Out of 13 films with (0001) faces, I want one whose ionisation energy comes to 4.4 eV within 0.2 eV. The calculations use WC in GPAW 26.7.0, and I do them for one candidate at a time. Before these calculations, all structures had been relaxed with PBE. For each candidate, the band gap is known from earlier calculations:

```
candidate,crystal structure,film,band gap (eV)
GeO2(0001),P3_221,9.6 Å,3.39
Si(0001),P6_3/mmc,"6.4 Å, H-capped",1.13
SnO2(0001),P3_221,10.6 Å,1.72
AlGaO3(0001),R-3,13.4 Å,3.50
Si5Se2O8(0001),–,"9 Å, Se at the surface",2.36
Ge3N4(0001),P6_3/m,7.8 Å,0.68
Tl6TeO6(0001),R-3,11.2 Å,1.70
SrCd2P2(0001),P-3m1,14.6 Å,0.60
Rb2KBi(0001),–,"12 Å, K at the surface",0.17
SiO2(0001),–,"9 Å, O at the surface",3.65
Si3N4(0001),P6_3/m,4.4 Å,1.24
CsRb2Bi(0001),–,"12 Å, Cs at the surface",0.15
Si5S2O8(0001),–,"9 Å, S at the surface",2.85
```

Earlier results for films with (0001) faces show that those with a larger band gap mostly have a higher ionisation energy. I used this to guide the choice. First run: GeO2(0001), giving 8.2 eV. Above the target, so next comes Si(0001), whose band gap is smaller at 1.13 eV. It gives 4.7 eV. A straight line through the last two results puts the target at a band gap of about 0.94 eV. Of the remaining candidates, Ge3N4(0001) comes nearest (0.68 eV), and it gives 6.0 eV. Contrary to the rule, Ge3N4(0001) ends up further from the target. Band gap does not decide everything, and the search goes on. Since the result is above the target, I picked a crystal with a smaller band gap: CsRb2Bi(0001), at 0.15 eV. It gives 1.9 eV. A linear estimate from the last two results points to a band gap near 0.47 eV. The closest remaining crystal is SrCd2P2(0001), at 0.60 eV, which gives 4.3 eV. The result meets the target value 4.4 eV, so this is the crystal I was looking for.